The aim of this search is to find the strain along [100] under uniaxial stress at which the mean nearest-neighbour distance of Al4Ga4AsN7 (Pm) reaches 1.9521 Å, within 0.0004 Å. Each run is a PET-OMat-S calculation in UPET. Runs are available only at the following settings: -1.6, -0.8, 0, +0.8 and +1.6 %.

The first run, at 0 %, gives 1.9539 Å. The current result is too high. Since stretching a crystal usually moves its atoms apart, the next setting is chosen on the side that corrects this, which is -0.8 %. It gives 1.9518 Å. The search is complete after two runs, because this value is within the tolerance.